Problem: which of 10 films that contain nitrogen has a band gap of 3.351 eV, to within 0.090 eV? We calculate the band gap with HSE06 in VASP, one candidate at a time. Before starting, it helps to collect what earlier calculations tell us about the mean nearest-neighbour distance of each candidate:

```
candidate	crystal structure	film	mean nearest-neighbour distance (Å)
SiN2(001)	Pa-3	4.4 Å	1.576
ScBN2(11-20)	P3m1	4.6 Å	1.624
Mg3BN3(110)	P4/mmm	10.9 Å	1.742
ScGaN2(10-10)	R-3m	3.6 Å	1.959
TaNO(100)	P2_1/c	4.9 Å	1.948
InAlN2(010)	Pna2_1	16.6 Å	1.927
GaBN2(11-20)	P3m1	7.2 Å	1.599
SiGeN2O(010)	Cc	8.5 Å	1.673
AlBN2(11-20)	R3m	5.7 Å	1.542
AlBPN(11-20)	P3m1	6.3 Å	1.689
```

Earlier results for films that contain nitrogen show that those with a larger mean nearest-neighbour distance mostly have a smaller band gap. We use this to decide which candidate to try next.

The first calculation, for ScBN2(11-20), gives 2.223 eV. As the value falls short of the target, the next candidate is chosen with a smaller mean nearest-neighbour distance. This is AlBN2(11-20) (1.542 Å), which yields 3.925 eV. A straight line through the last two results puts the target at a mean nearest-neighbour distance of about 1.570 Å. Of the crystals left, SiN2(001) comes nearest (1.576 Å), and it gives 4.465 eV. Here the trend breaks down: SiN2(001) ends up further from the target. We keep in mind that the mean nearest-neighbour distance is only a rough guide and continue. We are above the target, so a crystal with a larger mean nearest-neighbour distance comes next. For GaBN2(11-20), with 1.599 Å, the value is 3.320 eV. This is the crystal that meets the target of 3.351 eV, so the search is complete.